## Finding the shear strain between [001] and [010] that gives BaTi2PbO6 (Pmm2) the wanted band gap

At which shear strain between [001] and [010] does the band gap of BaTi2PbO6 (Pmm2) come to 2.014 eV, within 0.005 eV? Calculations with PBEsol in VASP answer this. Calculations can be run only at the following settings: 0, +1.5, +3 and +4.5 %.

A first run at +3 % gives 2.052 eV. The value is above the target. With only one run it is not yet clear which direction lowers it, so the next run is at +4.5 %, which gives 2.084 eV. Drawing a straight line through the last two results gives about +1.2 % for the target. The closest setting that can be run is +1.5 %. It gives 2.014 eV. This meets the tolerance, and no further runs are needed.